## Screening crystals that contain germanium by minimum direct gap

Here the search runs over 14 crystals that contain germanium. The aim is a minimum direct gap of 1.294 eV, within 0.080 eV, and each candidate is calculated separately with MS2 in GPAW 26.7.0. Earlier calculations give the mean nearest-neighbour distance of every candidate. These values are collected in the following table.

| candidate | mean nearest-neighbour distance (Å) |
|---|---|
| GeO2 (P3_121) | 1.766 |
| LiAlGe (half-Heusler) | 2.588 |
| Si3Ge4Sn (Amm2) | 2.427 |
| Ge2TeSe (R-3m) | 2.835 |
| HfMnIrGe (F-43m) | 2.659 |
| SiGe (P-3m1) | 2.396 |
| ZrGeO4 (P-4m2) | 1.947 |
| SiGe7 (P-43m) | 2.429 |
| NbRhGe (half-Heusler) | 2.563 |
| SiGe (Pmma) | 2.385 |
| SiGe5 (P3m1) | 2.428 |
| TiGeO4 (P-4m2) | 1.858 |
| Li2GeTe3 (Imm2) | 2.614 |
| MgGeAs2 (I-42d) | 2.482 |

For crystals that contain germanium, previous results indicate that the mean nearest-neighbour distance and the minimum direct gap tend to move in opposite directions, those with a larger mean nearest-neighbour distance mostly having a smaller minimum direct gap. We use this to pick candidates.

First we calculate Si3Ge4Sn, which gives 0.498 eV. The result lies below the target. We therefore turn to a crystal with a smaller mean nearest-neighbour distance, namely ZrGeO4 (1.947 Å), and obtain 1.336 eV. This crystal is therefore the one we were looking for.